### Locating a wanted longitudinal speed of sound among crystals that contain cobalt

For 10 crystals that contain cobalt I look for a longitudinal speed of sound of 4.00 km/s, allowing 0.09 km/s. The longitudinal speed of sound is calculated in UPET 0.3.1 with PET-OMat-S, one candidate after another. I list the candidates with their mean atomic mass, which is known in advance.

```
candidate          mean atomic mass (u)
CeCoRu (Imma)                     100.0
Ti3Co (P4/mmm)                     50.6
FeCoB (Ima2)                       41.9
Fe2CoPt (P2/m)                     91.4
Ta2Co9Mo (R-3m)                    82.4
CoNi4 (C2/m)                       58.7
MnCoNiPd (Pmmm)                    69.7
Al2CoCu (Heusler)                  44.1
LuInCo2 (Pmma)                    101.9
Fe3Co2Pd (P4/mmm)                  65.3
```

For crystals that contain cobalt, earlier results show that a lower longitudinal speed of sound mostly comes with a higher mean atomic mass. This guides my choice among the candidates.

Beginning with Al2CoCu, I get 6.19 km/s. The value exceeds the target. Next comes Fe2CoPt, with a higher mean atomic mass of 91.4 u, and it gives 4.59 km/s. Too high. I therefore pick LuInCo2, whose mean atomic mass is higher at 101.9 u, and obtain 3.95 km/s. So this is the crystal the search was meant to find.